The aim is to find the biaxial strain in the (0001) plane at which ZrHf2SeS5 (P3m1) has an effective electron mass of 0.680 mₑ (tolerance 0.009 mₑ). Calculations were run with r2SCAN+D3(BJ) in VASP 6.6.1. The available settings are limited to -1.5, -0.75, 0, +0.75 and +1.5 %.

The search begins at 0 %, which yields 0.708 mₑ. The value is above the target. With only one point the direction is unclear, so +0.75 % is tried next, giving 0.755 mₑ. The last two runs, joined by a straight line, point to about -0.45 %. Taking the nearest available setting, -0.75 %, gives 0.663 mₑ. The search ends without a match. The target of 0.680 mₑ lies between the results for -0.75 % and 0 %, which are neighbours among the available settings, yet both are outside the tolerance. -0.75 % comes closest with 0.663 mₑ. Interpolating linearly gives roughly -0.47 %.